**Tuning the strain normal to the plane of Ca4GeN4 (P2_1/c) through the biaxial strain in the (010) plane**

The strain normal to the plane of Ca4GeN4 (P2_1/c) is to be brought to 0.70 %, within 0.10 %, by choosing the biaxial strain in the (010) plane. Calculations use PET-OMat-S in UPET 0.3.1. Only the settings -3, -1.5, +1.5 and +3 % are available for calculation.

The first run, at +3 %, gives -1.39 %.

The last result was too low. The relevant physical fact is that a crystal that is stretched in a plane usually gets thinner across it. Accordingly, -1.5 % was chosen next. This run gave 0.69 %.

The target is met within the tolerance. The search ends with this run.